## Matching a target band gap within crystals that contain gallium

Using PBE+D3(BJ) in SIESTA, I calculate the band gap of one candidate at a time, looking among 15 crystals that contain gallium for a value of 0.75 eV within 0.07 eV. For each candidate, the volume per atom is already known from earlier calculations:

\begin{tabular}{lr}
\hline
candidate & volume per atom (Å³) \\
\hline
GaIn3As4 (P-43m) & 27.6 \\
GaInSb2 (P-4m2) & 32.4 \\
GaN (wurtzite) & 11.7 \\
Ga3In3Sb4As2 (Cm) & 30.1 \\
AlGaIn2As4 (Pmm2) & 26.0 \\
GaAlP2 (P-4m2) & 20.5 \\
GaP (zinc blende) & 20.5 \\
Ga2CS (P3m1) & 16.2 \\
AgGaS2 (I-42d) & 21.6 \\
Al2Ga2As3N (Cm) & 19.8 \\
Ga7SbAs2P4 (Cm) & 22.4 \\
Al2GaSe2S (Cm) & 23.8 \\
Ga2In2TeSe3 (P3m1) & 28.3 \\
GaInAsP (R3m) & 24.7 \\
Al6Ga2SbP7 (Cm) & 21.5 \\
\hline
\end{tabular}

Within crystals that contain gallium, earlier results link a larger volume per atom to a smaller band gap in most cases. I let this steer the search.

1. The search begins with Ga2In2TeSe3, with a band gap of 0.00 eV.
2. That is too low, so I turn to a crystal with a smaller volume per atom: Ga7SbAs2P4, at 22.4 Å³. It gives 0.72 eV.

This crystal meets the target, which ends the search after two runs.